Share of In replaced by Ga as a handle on the lattice parameter b of InSe (single layer)

For InSe (single layer), the task is to tune the share of In replaced by Ga until the lattice parameter b is 7.0968 Å to within 0.0200 Å. The calculations were done with MACE-MPA-0 in MACE 0.3.16. For reference, the setup only allows runs at 0, 25, 50, 75 and 100 %.

Starting at 50 %, the result is 6.8655 Å. The value is below the target, but a single run doesn't show the direction. A second run at 75 % gives 6.7552 Å. That moved the wrong way, so the next run is on the other side, at 25 %. It gives 6.9803 Å. Right direction, not enough distance. Going further to 0 % gives 7.0921 Å. This one is inside the tolerance, which ends the search.